For BN (wurtzite), the mean nearest-neighbour distance depends on the shear strain between [1-100] and [11-20]. The aim is to find the setting that gives 1.539 Å within a tolerance of 0.001 Å, and HSE06 calculations in the unnamed code are used for this. It is assumed that runs are possible at 0, +1.12, +2.25 and +3.38 % and at no other settings.

At +1.12 %, the calculation yields 1.550 Å. As the result lies too high and one run gives no direction, a second calculation is carried out at +3.38 %. It yields 1.540 Å. The required value, 1.539 Å, is reproduced within the tolerance, and the search is concluded.